**Tuning the density of BaTiAg2Se4 (I222) by biaxial strain in the (010) plane**

At which biaxial strain in the (010) plane does the density of BaTiAg2Se4 (I222) reach 5.747 g/cm³, within 0.008 g/cm³? We answer this with calculations using PBEsol in VASP. The available settings are -3, -2, -1 and 0 %. Values between them cannot be run.

The first run, at 0 %, gives 5.731 g/cm³. The next run uses -2 % and gives 5.814 g/cm³. This choice follows from two facts: the value so far is too low, and stretching a crystal usually lowers its density.

The results at -2 % and 0 % enclose the target. A run at -1 %, between them, gives 5.773 g/cm³. The search ends without a match. The target of 5.747 g/cm³ lies between the results for the neighbouring settings -1 % and 0 %, but neither result is within the tolerance. The closer of the two is 0 %, with 5.731 g/cm³. A straight line between the two results reaches the target at about -0.4 %.